**Choosing among films with (100) faces that contain tantalum by density of states near the Fermi level**

Which crystal has a density of states near the Fermi level of 1.503 states/eV per atom, within 0.030 states/eV per atom? There are 10 films with (100) faces that contain tantalum to choose from. We calculate the density of states near the Fermi level for one at a time, with PBEsol in VASP. From earlier calculations, each candidate has a known mean nearest-neighbour distance. The table gives them.

```
candidate       crystal structure                    film  mean nearest-neighbour distance (Å)
Ta2WMo2(100)                 C2/m                  13.0 Å                                2.643
Hf3Ti2Ta4(100)                  –  7 Å, Ta at the surface                                2.817
TaMoC2(100)                  Imm2                   7.4 Å                                2.110
TaNbAsP(100)                 Imm2                   6.7 Å                                2.471
Ta3NbN4(100)                 Imm2                   5.9 Å                                2.100
TiTaSi2(100)                 Immm                   5.3 Å                                2.563
Ta2Se(100)                 P4/nmm                   5.0 Å                                2.578
ScTaAl2(100)               Pmn2_1                   3.8 Å                                2.655
TaVO4(100)                   Cmmm                   9.8 Å                                1.916
TaCrO4(100)                  Cmmm                   9.7 Å                                1.910
```

Earlier results for films with (100) faces that contain tantalum show that those with a larger mean nearest-neighbour distance mostly have a higher density of states near the Fermi level. We use this to choose the next candidate.

The search begins with TiTaSi2(100), which gives 0.792 states/eV per atom. The result lies below the target. So we turn to Hf3Ti2Ta4(100), which has a larger mean nearest-neighbour distance of 2.817 Å. Its value is 1.522 states/eV per atom. So this is the crystal we wanted. The search took two runs.